I am looking for a crystal among 9 crystals that contain potassium whose volume per atom is 12.15 Å³, within 0.80 Å³. Each candidate is calculated in turn with PBEsol in Quantum ESPRESSO. For all candidates the mean atomic mass is known in advance:

| candidate | mean atomic mass (u) |
|---|---|
| K2Ga2TeSO2 (Pmm2) | 51.16 |
| K3NaBr4 (Pm-3m) | 57.49 |
| K5AgS3 (P-62m) | 44.39 |
| KCaNbSnO6 (F-43m) | 38.68 |
| K2HgAs (P6_3/mmc) | 88.43 |
| KNiF3 (cubic perovskite) | 30.96 |
| K3InCl6 (Fm-3m) | 44.48 |
| Rb2KVF6 (Fm-3m) | 37.50 |
| K5Br2Cl3 (R-3m) | 46.16 |

Earlier results for crystals that contain potassium show that those with a higher mean atomic mass mostly have a larger volume per atom. This guides the choice of the next candidate. Starting with K2HgAs, the volume per atom is 30.76 Å³. Since the value is too high, a lower mean atomic mass is needed. K2Ga2TeSO2 has 51.16 u and gives 22.68 Å³. Too high, so I pick KNiF3, whose mean atomic mass is lower at 30.96 u. Its result is 12.55 Å³. The search is complete after three runs, since this crystal is the one that was looked for.